### Search among crystals that contain lanthanum for a target density of states near the Fermi level

Target: a density of states near the Fermi level of 1.36 states/eV per atom (within 0.04 states/eV per atom) among 10 crystals that contain lanthanum. Candidates are calculated one at a time with LDA using VASP 6.6.1.

For each candidate, the mean nearest-neighbour distance is known from earlier calculations:

```
candidate          mean nearest-neighbour distance (Å)
SrLa (CsCl type)                                  3.72
LaBe (CsCl type)                                  3.04
La2ZnAlAg4 (R-3m)                                 2.79
La3Si2 (P4/mbm)                                   2.85
LaScTiAlO6 (R3)                                   1.97
BaLaFe2O6 (Fm-3m)                                 2.07
LaSc3N (Pm-3m)                                    2.46
La2ScV (Pmm2)                                     3.07
LaNdH6 (R-3m)                                     2.28
La2AlRuO6 (Fm-3m)                                 2.03
```

The candidates are crystals that contain lanthanum. Earlier results for crystals that contain lanthanum indicate that a larger mean nearest-neighbour distance mostly comes with a higher density of states near the Fermi level, and this guides which candidate is tried. First candidate: SrLa, giving 1.68 states/eV per atom. This is too high, so a crystal with a smaller mean nearest-neighbour distance is next: LaBe, with 3.04 Å. It gives 0.82 states/eV per atom. Below target, so a larger mean nearest-neighbour distance is needed. La2ScV, at 3.07 Å, gives 1.35 states/eV per atom. The search stops here, since this crystal meets the target. Total: three runs.